Strain along [110] under uniaxial stress as a control parameter for the transverse strain of NiCu (P4/mmm)

We want to find the strain along [110] under uniaxial stress at which NiCu (P4/mmm) has a transverse strain of -0.188 %, to within 0.040 %. The calculations are done with PBEsol in VASP. For this question, only the settings -1, -0.5, +0.5 and +1 % are open to us in the runs.

We begin with -0.5 %, which yields 0.210 %. Known from physics: a crystal that is stretched in one direction usually shrinks across it. With the current value too high, the search moves to +0.5 % and obtains -0.204 %. That meets the target of -0.188 %: at +0.5 % the result is -0.204 %. The search took two runs.